### Selection of a crystal with a required shear modulus from crystals that contain molybdenum

This entry records the search for a crystal, among 10 crystals that contain molybdenum, with a shear modulus of 255.4 GPa, within 6.0 GPa. The shear modulus is calculated with PBEsol in the unnamed plane-wave code, one candidate at a time.

The following table lists the formation energy of the candidates, taken from previous calculations.

```
candidate	structure	formation energy (eV/atom)
Co2AgMo	P4/mmm	0.423
V3Mo	Cmcm	-0.073
NbW4Mo	C2/m	-0.056
CrMoCN	P-6m2	-0.364
TaMoC2	P-6m2	-0.247
TiMoC2	P4/mmm	-0.514
ZrNb2MoN4	P-6m2	-1.184
VMo3	Immm	-0.102
AlCuMo	Imma	-0.173
VMo7	P4/mmm	-0.059
```

In earlier results for crystals that contain molybdenum, those with a higher formation energy have, for the most part, a lower shear modulus. The selection of candidates takes this into account.

For the first candidate, Co2AgMo, the calculation yields 80.9 GPa.

With the value too low, CrMoCN is chosen next for its lower formation energy of -0.364 eV/atom. The calculation returns 258.3 GPa.

With this result inside the tolerance, the crystal sought has been found after two runs.